We look for a change in volume per atom of -2.58 %, to within 0.20 %, among 13 point defects in crystals that contain tantalum, calculating the candidates one by one with PBE+D3(BJ) in VASP 6.6.1. For each candidate, the distance to the site's neighbours is available from previous calculations and is listed below.

| candidate | crystal structure | defect | mean distance to neighbours (Å) |
|---|---|---|---|
| Ta2Mo2TeS7 | Cm | 7.14% As | 2.56 |
| TaTeS | P-6m2 | 25% N | 2.09 |
| TaSe2 | P6_3/mmc | I-doped, cell of 36 atoms | 2.88 |
| TaMoS4 | P-6m2 | 25% Cl, −1% biaxial strain in the (0001) plane | 2.52 |
| TaNbS4 | P-3m1 | 12.5% Br | 2.69 |
| TaPtSeS3 | P3m1 | N-doped, cell of 24 atoms | 2.11 |
| TaMo3Te2S6 | P-6m2 | Bi-doped, cell of 36 atoms | 2.91 |
| TaWS4 | P-6m2 | 6.25% Cl | 2.54 |
| TaSbSe2S2 | P-6m2 | 25% I | 3.24 |
| TaNbW2Se8 | Pmm2 | As-doped, cell of 24 atoms | 2.59 |
| Ta2PdSe2S4 | Cm | 25% Hf | 2.63 |
| Ta2CS2 | R-3m | P-doped, cell of 35 atoms | 2.51 |
| Ta2W2TeSe7 | Cm | I-doped, cell of 24 atoms | 2.77 |

Previous results for point defects in crystals that contain tantalum point to a simple trend, in which those with a larger distance to the site's neighbours mostly also have a larger change in volume per atom. The choice of candidates follows this trend.

1. TaNbS4 with 12.5% Br goes first, with a change in volume per atom of 2.27 %.
2. Too high, so we move to a smaller distance to the site's neighbours and try N-doped TaPtSeS3 (2.11 Å). Its result is -2.48 %.

The value agrees with the target within the tolerance, and the search is complete after two runs.